Calculations with BLYP+U, carried out in VASP, are used to find the pressure that brings the band gap of ZnS (R3m) to 3.13 eV, within 0.03 eV. Structural relaxation preceded these calculations and was done with PBEsol. Calculations are available only at the following settings: 0, 3, 6 and 9 GPa.

The first run, at 0 GPa, gives 2.76 eV. Too low a value at the very first setting, which lies at one end of the range, leaves settings on one side only. Of these, 3 GPa is tried next and gives 2.96 eV. The last two runs, joined by a straight line, point to roughly 5.5 GPa. 6 GPa is the closest setting available and yields 3.13 eV. The run at 6 GPa gives 3.13 eV, which meets the target. In total three runs were needed.